# A prescribed minimum direct gap for Sb2Se3 (Pnma) and the strain along [010] under uniaxial stress required to reach it

Calculations with HSE06@PBE, performed with GPAW 26.7.0, are used to establish at which strain along [010] under uniaxial stress the minimum direct gap of Sb2Se3 (Pnma) comes to 1.147 eV within 0.005 eV. Relaxation of the crystal structures had been carried out with PBE+D3(BJ) before the present calculations were made. The settings open to calculation are restricted to 0, +1, +2 and +3 %.

The starting point is 0 %, for which 1.245 eV is found. The first run was made at the outermost setting available, and the value it gave lies above the target. Only settings on one side therefore remain, and the next run is made at +1 %, which gives 1.240 eV. The direction of the last step was correct, but its size was too small. At +3 %, further along, 1.150 eV is obtained. With this result the target of 1.147 eV is reached within the tolerance, and the search is ended.